The task is to find the biaxial strain in the (100) plane at which the volume per atom of Ge2TeS (Pm) reaches 25.564 Å³, within 0.060 Å³. We answer this with PBE calculations in CP2K. The settings we are able to run are -1.6, -0.8, 0, +0.8 and +1.6 %, and no others.

The first setting is 0 %, which gives 26.055 Å³. The result so far is too high. Since stretching a crystal usually gives it more volume, the next run uses −0.8 %, which gives 25.793 Å³. A straight line through the last two runs reaches the target at about −1.50 %. The nearest setting available is −1.6 %, which gives 25.540 Å³. This value is close enough to the target, and we stop after three runs.